The task was to find which of 11 crystals that contain yttrium had a band gap of 3.0 eV, within 0.2 eV. The band gap was calculated with LDA in VASP for one candidate at a time. The crystal structures had been relaxed beforehand with PBE. For all candidates, the mean atomic mass was available in advance, as listed in the following table.

| candidate | structure | mean atomic mass (u) |
|---|---|---|
| LaYSc2O6 | P-3m1 | 41.4 |
| Y2Si2O7 | C2/m | 31.5 |
| Y2O3 | C2/m | 45.2 |
| Y2Sc2InN5 | I4/mmm | 45.3 |
| NaYO2 | R-3m | 36.0 |
| Y2C | R-3m | 63.3 |
| La2YAlO6 | P4/mmm | 49.0 |
| BaCaYBiO6 | F-43m | 57.1 |
| LaYSc2O6 | P-6m2 | 41.4 |
| YSc4GaN6 | C2 | 35.2 |
| Y4MgScRh2 | R-3m | 78.8 |

Among crystals that contain yttrium, earlier results indicated that the band gap was mostly smaller where the mean atomic mass was higher. The search was guided by this. We started with Y2C, which gave 0.0 eV. With the result too low, we chose LaYSc2O6 (P-3m1), whose mean atomic mass of 41.4 u was lower. Its calculation gave 3.1 eV. That result matched 3.0 eV within the tolerance, so the search stopped after two runs.